There are 10 films with (110) faces to choose from. We want one with an electron affinity of 3.8 eV, give or take 0.1 eV. We calculate one candidate at a time with r2SCAN+D3(BJ) in VASP 6.6.1. Before these calculations, the structures had been relaxed with a different method, r2SCAN.

For each candidate, the band gap is already known from earlier calculations. The table shows these values.

```json
[
  {"candidate": "SnSeS(110)", "crystal structure": "Imma", "film": "10.6 Å", "band gap (eV)": 0.853},
  {"candidate": "Li2SiO3(110)", "crystal structure": "Cmc2_1", "film": "14.0 Å", "band gap (eV)": 4.998},
  {"candidate": "InAs(110)", "crystal structure": "zinc blende", "film": "8.6 Å", "band gap (eV)": 1.154},
  {"candidate": "Mg2Si(110)", "crystal structure": "antifluorite", "film": "11.2 Å", "band gap (eV)": 0.605},
  {"candidate": "AlAs(110)", "crystal structure": "zinc blende", "film": "18.1 Å", "band gap (eV)": 1.317},
  {"candidate": "CsKF2(110)", "crystal structure": "P4/mmm", "film": "5.7 Å", "band gap (eV)": 5.100},
  {"candidate": "CuCl(110)", "crystal structure": "zinc blende", "film": "9.4 Å", "band gap (eV)": 1.461},
  {"candidate": "NaH(110)", "crystal structure": "rock salt", "film": "10.2 Å", "band gap (eV)": 3.464},
  {"candidate": "BaO2(110)", "crystal structure": "I4/mmm", "film": "16.0 Å", "band gap (eV)": 2.721},
  {"candidate": "Na3BrCl2(110)", "crystal structure": "I4/mmm", "film": "11.4 Å", "band gap (eV)": 5.555}
]
```

I used a trend from earlier results for films with (110) faces. In these, a larger band gap mostly comes with a smaller electron affinity.

1. The search begins with Li2SiO3(110). Its electron affinity is 1.0 eV.
2. This is too low. So we pick a crystal with a smaller band gap: CuCl(110), with 1.461 eV. It gives 3.9 eV.

The value is close enough to 3.8 eV. This crystal is the answer.